The biaxial strain in the (001) plane at which TiNbMoN3 (Amm2) reaches a chosen mean nearest-neighbour distance

For TiNbMoN3 (Amm2), the aim was to find the biaxial strain in the (001) plane at which the mean nearest-neighbour distance reaches 2.1491 Å, to within 0.0010 Å. The calculations were made with LDA in VASP. As it stands, we can compute results at -1.6, -0.8, 0, +0.8 and +1.6 % and at no other settings.

The calculation at -0.8 %, the first of the series, gave 2.1376 Å. It is known that stretching a crystal usually moves its atoms apart. As the value was too low, the next run used 0 %, and the result was 2.1432 Å.

On a straight line through the two latest runs, the target falls at about +0.84 %. The run at +0.8 %, the closest available, gave 2.1488 Å. As this is within the tolerance, no further runs were needed. The search took three runs in total.